Crystals with the zinc-blende structure: screening for a target minimum direct gap

We calculate the minimum direct gap of 11 crystals with the zinc-blende structure one by one with r2SCAN in the unnamed plane-wave code until one reaches 1.3 eV within 0.2 eV. The following table collects the volume per atom of the candidates from earlier calculations.

```
candidate  volume per atom (Å³)
SiC                        10.3
GaAs                       22.7
AlP                        20.6
GaP                        20.2
ZnTe                       28.6
PbTe                       48.3
BeSe                       17.2
BAs                        13.7
AlAs                       22.9
InP                        25.8
BP                         11.7
```

The search relies on earlier results for crystals with the zinc-blende structure, in which a larger volume per atom mostly comes with a smaller minimum direct gap.

For BeSe, the first candidate, we get 5.0 eV. Too high. We therefore turn to PbTe, whose volume per atom is larger at 48.3 Å³, and obtain 1.4 eV. This is the crystal in question, and the search ends after two runs.